To find a change in volume per atom of 2.030 % within 0.100 % among 10 point defects in crystals that contain sulfur, we calculated the candidates one at a time with PET-MAD-S 1.6+D3(BJ) in UPET 0.3.1.

The distance to the site's neighbours of every candidate is already known from earlier calculations:

```
candidate	crystal structure	defect	mean distance to neighbours (Å)
W2Se3S	P3m1	As-doped, cell of 24 atoms	2.5395
Cd6SeS5	Cm	Zn-doped, cell of 36 atoms	2.3923
Sn4Se3S5	P3m1	Al-doped, cell of 36 atoms	2.4716
PtSnS4	P2/m	Br-doped, cell of 24 atoms	2.7993
CdCu2GeS4	Pmn2_1	Ag-doped, cell of 32 atoms	2.5193
MoS2	P6_3/mmc	25% P	2.4542
Sn4Se5S3	Cm	In-doped, cell of 24 atoms	2.6817
WMoTeS3	P3m1	Se-doped, cell of 36 atoms	2.5318
Cu2ZnSnS4	I-4	20% Si	2.1594
WMo3Se5S3	P3m1	16.7% N	2.0763
```

For point defects in crystals that contain sulfur, earlier results point to a rule: a larger distance to the site's neighbours usually means a larger change in volume per atom. That guides the choice of candidates. A first calculation for Zn-doped Cd6SeS5 gives a change in volume per atom of -1.370 %. Too low. We move to a larger distance to the site's neighbours and try Br-doped PtSnS4 (2.7993 Å), which gives 2.010 %. That fits, so the search stops with this crystal.